At which biaxial strain in the (001) plane does the mean nearest-neighbour distance of Nb3Si (Pm-3n) come to 2.59 Å, within 0.01 Å? Calculations with OFR2 in VASP 6.6.1 answer this. Only the settings -2.25, -1.5, -0.75 and 0 % are available for this search.

A first run at 0 % returns 2.61 Å. So far the result is too high, and stretching a crystal usually moves its atoms apart. The next run therefore uses -1.5 % and yields 2.57 Å. A straight line through the last two runs reaches the target at about -0.75 %. The nearest available setting is -0.75 %, and it gives 2.59 Å. The search stops at -0.75 %, which gives 2.59 Å and so meets the target. It needed three runs.